This search goes through 10 films with (010) faces to find an electron affinity of 3.30 eV, within 0.10 eV. One candidate is calculated at a time, using HSE06 in VASP. The structures come from an earlier relaxation with PBEsol. Earlier calculations give the band gap for each candidate, as listed below.

```json
[
  {"candidate": "Ge2TeS(010)", "crystal structure": "Cm", "film": "11.9 Å", "band gap (eV)": 1.09},
  {"candidate": "SiGe3H(010)", "crystal structure": "–", "film": "13 Å, H-capped, H at the surface", "band gap (eV)": 1.06},
  {"candidate": "HfSnS3(010)", "crystal structure": "Pnma", "film": "7.4 Å", "band gap (eV)": 2.23},
  {"candidate": "PtI2(010)", "crystal structure": "P2_1/c", "film": "12.8 Å", "band gap (eV)": 1.12},
  {"candidate": "GeSnTeSe(010)", "crystal structure": "Cm", "film": "10.4 Å", "band gap (eV)": 0.83},
  {"candidate": "Al2O3(010)", "crystal structure": "Pbcn", "film": "9.6 Å", "band gap (eV)": 4.17},
  {"candidate": "Sr2Ca2H7Br(010)", "crystal structure": "–", "film": "14 Å, Br at the surface", "band gap (eV)": 4.23},
  {"candidate": "CrF2(010)", "crystal structure": "P2_1/c", "film": "11.6 Å", "band gap (eV)": 1.55},
  {"candidate": "HfO2(010)", "crystal structure": "P2_1/c", "film": "5.2 Å", "band gap (eV)": 3.10},
  {"candidate": "CsHClF(010)", "crystal structure": "Ima2", "film": "6.9 Å", "band gap (eV)": 6.42}
]
```

Previous results for films with (010) faces suggest a link: a larger band gap mostly comes with a smaller electron affinity. The choice of candidates follows this.

The search starts with HfO2(010), which gives 1.74 eV. Since the value is too low, GeSnTeSe(010) is chosen next for its smaller band gap, 0.83 eV. It gives 3.93 eV. By a linear estimate from the last two results, the target lies near a band gap of 1.48 eV. The closest candidate left is CrF2(010) (1.55 eV). It gives 3.26 eV. That matches the target of 3.30 eV, so this is the crystal sought. The search stops here.